Screening films that contain calcium by electron affinity

There are 12 films that contain calcium to choose from. We want one whose electron affinity is 3.25 eV, to within 0.08 eV. The electron affinity is calculated for each candidate in turn, with GPAW at the PBE level.

For each candidate, the band gap is known from earlier calculations. The table lists these values.

```
candidate        crystal structure                     film  band gap (eV)
CaIF(11-20)               P6_3/mmc                    5.5 Å          3.853
CaCN2(11-20)                  R-3m                    3.7 Å          3.467
Ca2HF3(111)                      –   13 Å, H at the surface          4.574
CaGa2Sb2(11-20)               R-3m                    4.4 Å          0.848
BaCaF4(11-20)                 R-3m                    8.4 Å          5.519
CaPbO2(100)                   Pmma                    4.9 Å          2.059
CaCd2P2(11-20)               P-3m1                    6.5 Å          0.465
CaMgS2(10-10)                 R-3m                    4.5 Å          2.255
SrCa2BiP(110)               P4/mmm                    6.1 Å          0.567
CaHCl(11-20)              P6_3/mmc                    3.8 Å          3.093
CaC2(001)                     Cmcm                    9.5 Å          0.183
Ca3Sn2Br10(001)                  –  11 Å, Sn at the surface          2.923
```

Earlier results for films that contain calcium show a trend. Those with a larger band gap mostly have a smaller electron affinity. We use this to guide the choice.

For CaCd2P2(11-20), the first candidate, we get 4.03 eV. Too high. We move to a larger band gap and try CaMgS2(10-10) (2.255 eV). The result is 2.81 eV. A linear estimate from the last two points suggests a band gap near 1.609 eV. The closest remaining crystal is CaPbO2(100), at 2.059 eV. The result is 1.62 eV. The result for CaPbO2(100) moved away from the target, against the rule of thumb. So the band gap is not all that matters. Since the value is too low, we look for a smaller band gap. SrCa2BiP(110) has 0.567 eV. It gives 3.25 eV. The result is close enough to the target. So this crystal is the one we wanted.